The search looks for the biaxial strain in its plane that brings the film height of PbO (single layer) to 2.32 Å within 0.01 Å, using LDA calculations in ABINIT. Each run must use one of the following settings: -2, -1, 0, +1 and +2 %.

The first run, at 0 %, gives 2.39 Å.
This is too high, and one run does not show which way to go, so a second run is made at -2 %. It gives 2.45 Å.
From a straight line through the last two results, the target lies near +2.3 %. At +2 %, the closest available setting, the result is 2.32 Å.
With this result inside the tolerance, the search for 2.32 Å is complete.